At which biaxial strain in the (0001) plane does the density of Pb5Se2S3 (R-3m) come to 7.918 g/cm³, within 0.010 g/cm³? Calculations with PET-OMAD-S in UPET 0.3.1 give the answer. Calculations are available only at the following settings: 0, +1.5, +3 and +4.5 %.

A first calculation at +4.5 % yields 7.779 g/cm³. The value so far is too low. Since stretching a crystal usually lowers its density, the next run moves to +1.5 %, which gives 7.919 g/cm³. The result lies within the tolerance, and no further runs are needed.